# Searching crystals of four elements for a wanted effective hole mass

We look among 16 crystals of four elements for one with an effective hole mass of 1.16 mₑ, within 0.07 mₑ. Each candidate is calculated separately with PBE in VASP. The table below lists the minimum direct gap for each candidate, taken from earlier calculations.

```
candidate,structure,minimum direct gap (eV)
Sc3Al4InN8,R-3m,1.414
InB2PN2,P3m1,0.298
MgZn2CdSe4,P3m1,0.895
CsSnI2Cl,P4/mmm,0.495
AlGaBi2O6,R-3,2.706
Rb2Cd2I3Cl3,P-4m2,0.884
Sn2Pb4Bi2O13,Imm2,1.232
SrCaTi2O6,Cmmm,2.123
Pb8Te3Se4S,P3m1,1.001
LaAl2GaO6,R3,3.797
TaPb2AsO6,Fm-3m,1.138
Mg2TiSiO6,Cm,2.152
VAu3Se3S,R3m,0.715
SrSn2PbO6,I-42m,1.705
K5SrCaP3,I-4m2,0.457
Zr2HfTiS8,P-4m2,0.360
```

Previous results for crystals of four elements indicate that the effective hole mass is mostly larger when the minimum direct gap is larger. That helps us choose among the candidates. The first candidate is VAu3Se3S, and its effective hole mass comes out as 0.42 mₑ. As the value falls short of the target, the next candidate is chosen with a larger minimum direct gap. This is Sc3Al4InN8 (1.414 eV), which yields 0.50 mₑ. The result is below target, so SrCaTi2O6, with a larger minimum direct gap of 2.123 eV, is next. It gives 1.17 mₑ. So this is the crystal we were looking for.